**Finding the share of Sn replaced by Pb that gives ThCoSn (P-62m) the required Poisson's ratio**

We want the share of Sn replaced by Pb at which ThCoSn (P-62m) has a Poisson's ratio of 0.305, to within 0.001. The runs below use PET-OMat-S in UPET 0.3.1. Keep in mind that the calculations are available at 0, 33.3, 66.7 and 100 % and at no other settings.

At 66.7 %, the result is 0.319.

Too high. One run is not enough to know which way to go, so the next run is at 33.3 %. It gives 0.310.

A straight line through the last two runs reaches the target at about 15 %. The nearest available setting is 0 %, which gives 0.306.

This falls inside the tolerance, so no further runs are needed. In total the search took three runs.